We sought the share of Ga replaced by Al at which the density of Ga4SbAs2P (Cm) reaches 4.607 g/cm³, within 0.040 g/cm³, using GFN1-xTB calculations in tblite. Runs can be carried out only at 0, 25, 50 and 75 %, with no intermediate settings.

At 75 %, the initial run returns 4.111 g/cm³. With the first run placed at one end of the range of settings and its result too low, all remaining candidates lie on a single side. Among them, 50 % comes next, and it gives 4.388 g/cm³. A straight line through the last two runs reaches the target at about 30 %. The nearest available setting is 25 %, which gives 4.635 g/cm³. The value is within the tolerance, which ends the search.